For MgZnO2 (Cm), the biaxial strain in the (001) plane is sought at which the band gap equals 3.733 eV within 0.006 eV. All runs use HSE06@PBE in GPAW. All structures were first relaxed with PBEsol. Calculations are available only at the following settings: -1.5, -0.75, 0, +0.75 and +1.5 %.

The first run, at 0 %, gives 3.711 eV. This is too low. A single run does not show which way to go, so a second run is made at +1.5 %. It gives 3.630 eV. A straight line through the last two runs reaches the target at about -0.41 %. The nearest available setting is -0.75 %, which gives 3.736 eV. The search is complete after three runs, since the result lies within the tolerance.